### Adjustment of pressure to meet a lattice parameter a specification for Li2Te (antifluorite)

This memo reports a search for the pressure at which Li2Te (antifluorite) has a lattice parameter a of 6.2254 Å, to within 0.0100 Å. All runs use r2SCAN+rVV10 in VASP 6.6.1. Only the following settings can be checked: 0, 1.5, 3 and 4.5 GPa.

Run 1 was made at 0 GPa and gave 6.4912 Å. At this stage the value is too high. Given that pressure usually shortens the lattice parameters, 1.5 GPa is the setting to try. It returns 6.3864 Å. The next setting comes from a straight line through the last two runs, which hits the target at roughly 3.8 GPa. Nearest available is 4.5 GPa, with 6.2238 Å. Since this is within tolerance, the search ends after three runs.